Our goal is a longitudinal speed of sound of 3.09 km/s, within 0.08 km/s, among 9 crystals of space group P-3m1. We run SevenNet-0 in SevenNet on one candidate at a time. For each candidate, the mean nearest-neighbour distance is known from previous calculations:

\begin{tabular}{lr}
\hline
candidate & mean nearest-neighbour distance (Å) \\
\hline
IrRu6 & 2.69 \\
Zr6C5N & 2.34 \\
Ce2GdO3 & 2.47 \\
ZrHfW2N4 & 2.22 \\
Ba3Sc2HfO9 & 2.27 \\
Pb2SeS & 3.05 \\
HfNbN2 & 2.23 \\
VWN2 & 2.12 \\
Ba3Ti2TaO9 & 2.19 \\
\hline
\end{tabular}

Among crystals of space group P-3m1, a larger mean nearest-neighbour distance mostly goes with a lower longitudinal speed of sound, according to earlier results. That helps us decide which candidate to try. The first candidate is HfNbN2, and its longitudinal speed of sound comes out as 6.31 km/s. We are above the target. The next crystal, IrRu6, has a larger mean nearest-neighbour distance (2.69 Å) and gives 4.96 km/s. Too high. We pick Pb2SeS, whose mean nearest-neighbour distance is larger at 3.05 Å, and obtain 3.09 km/s. This crystal meets the target of 3.09 km/s within the tolerance, so we stop after three runs.